Search among crystals that contain gallium for a set minimum direct gap

The aim is to find which of 10 crystals that contain gallium has a minimum direct gap of 1.59 eV, to within 0.10 eV. The minimum direct gap is calculated for one candidate at a time with revPBE in SIESTA. Before these calculations, the structures had been relaxed using PBEsol.

The table below gives the known mean atomic mass of every candidate.

| candidate | mean atomic mass (u) |
|---|---|
| Al2GaIn3As3P3 (Cm) | 65.49 |
| Sc2Al3Ga2N7 (Cm) | 29.17 |
| YScGaN3 (P3m1) | 40.93 |
| AlGa4InN6 (Cm) | 42.06 |
| Y2Sc5GaN8 (P4/mmm) | 36.52 |
| MgZnGa4O8 (F-43m) | 35.47 |
| GaAl3N4 (P3m1) | 25.84 |
| Sc3GaN4 (R-3m) | 32.58 |
| Ga3SbAs2 (Imm2) | 80.13 |
| Al5GaN6 (P3m1) | 24.06 |

For crystals that contain gallium, previous results suggest that the minimum direct gap is mostly smaller when the mean atomic mass is higher, and the candidates are chosen with this in mind.

First, Al2GaIn3As3P3 is calculated: 1.25 eV. This is too low, so a crystal with a lower mean atomic mass is tried next: YScGaN3, whose mean atomic mass is 40.93 u. It gives 1.82 eV. The result exceeds the target, so a crystal with a higher mean atomic mass is needed. AlGa4InN6, with 42.06 u, gives 1.73 eV. The search ended without a match. Going by the results so far and the rule that guided the search, the wanted crystal should have a mean atomic mass between 42.06 u and 65.49 u, but none of the untried candidates falls within that range. The closest result was that of AlGa4InN6, at 1.73 eV.